Our task is to find, among 17 crystals of three elements, a crystal whose maximum zone-centre phonon frequency without LO shift is 233.89 cm⁻¹, within 20.00 cm⁻¹. Each candidate is calculated in turn with PBEsol, using VASP.

We start from values of bulk modulus that were already calculated for every candidate:

| candidate | structure | bulk modulus (GPa) |
|---|---|---|
| AlInPt | half-Heusler | 124 |
| HfCdO3 | R3c | 187 |
| TiWAs2 | Imm2 | 174 |
| TiTa2N3 | I4/mmm | 334 |
| In2CdS4 | I-4 | 30 |
| KAuTe | P6_3/mmc | 32 |
| NaAgBr2 | P4/mmm | 36 |
| Rb2PtCl6 | Fm-3m | 14 |
| KMgSb | P4/nmm | 24 |
| TiPdSi | Pnma | 182 |
| Mg4TeSe3 | P-43m | 45 |
| Mg4ZnO5 | I4/m | 166 |
| Ti3Al2Mo | P-3m1 | 146 |
| Cd6TeS5 | P3m1 | 57 |
| SrCa3O4 | R-3m | 111 |
| MgInBi | P4/nmm | 35 |
| Y2C3N6 | C2/m | 109 |

Among crystals of three elements, a higher bulk modulus has mostly gone together with a higher maximum zone-centre phonon frequency without LO shift in earlier results, and this guides our choice.

Starting with Ti3Al2Mo, we obtain 374.52 cm⁻¹. The value lies above the target. Moving to a lower bulk modulus, we calculate AlInPt, whose bulk modulus is 124 GPa, and get 220.18 cm⁻¹. This value is within the tolerance, so this crystal is the one we wanted.